Which biaxial strain in the (001) plane gives Y2Tl2S3O (Pm) a density of 5.779 g/cm³? We accept any result within 0.010 g/cm³. To find out, we run PET-MAD-S 1.6 calculations in UPET. Keep in mind that only a few settings are available. They are -2, -1, 0, +1 and +2 %.

Our starting point is 0 %. There the calculation gives 5.869 g/cm³. The current value is too high. Here the physics helps, since stretching a crystal usually lowers its density. The next setting is therefore +1 %. It gives 5.804 g/cm³. We moved in the right direction, but not far enough. The next run is further on, at +2 %. It gives 5.738 g/cm³. Between +1 % and +2 % there are no more settings to try. The target of 5.779 g/cm³ sits between their two results. Both results fall outside the tolerance. We report +1 % as the closest, with 5.804 g/cm³. A straight line through both results meets the target near +1.4 %.